Which thickness of a film with (100) faces gives BeO (P4_2/mnm) a band gap of 5.712 eV, to a tolerance of 0.006 eV? Runs with PBE+D3 in GPAW 26.7.0 settle the question. The calculations start from structures relaxed beforehand with PBE. The settings open to calculation are restricted to 4.6, 7, 9.3 and 11.6 Å.

Starting at 11.6 Å, one obtains 5.744 eV. At the extreme setting used first, the value was too high. This leaves only the settings on one side to be tried. The run at 9.3 Å gives 5.712 eV. The result meets the target within the tolerance, and the search stops here, after two runs.